# Tuning the lattice parameter a of Ni3Sn2S2 (R-3m) by pressure

To find the pressure that brings the lattice parameter a of Ni3Sn2S2 (R-3m) to 5.191 Å (within 0.020 Å), a series of MACE-MPA-0 calculations was run in MACE. Runs are available only at 0, 5, 10, 15 and 20 GPa.

First, at 5 GPa: 5.331 Å. At this stage the value is too high. Given that pressure usually shortens the lattice parameters, 10 GPa is the setting to try. It returns 5.249 Å. Drawing a straight line through the last two results puts the target near 13.5 GPa. At 15 GPa, the nearest setting available, the result is 5.182 Å. Since this is within tolerance, the search ends after three runs.